We search for the biaxial strain in the (100) plane that brings the density of TiSi2O6 (C2) to 2.50 g/cm³. The tolerance is 0.01 g/cm³. All runs use r2SCAN in the unnamed plane-wave code. Calculations can be done for -1, 0, +1 and +2 % and for no other setting.

At 0 %, the first run yields 2.58 g/cm³. The current value is too high. The next setting follows from physics, because stretching a crystal usually lowers its density. We choose +1 %. It yields 2.54 g/cm³. By a linear estimate, the target lies at about +2.0 %. The next run is at +2 %, the nearest available setting. It yields 2.50 g/cm³. This falls within the tolerance of the target value, 2.50 g/cm³. The search ends after three runs.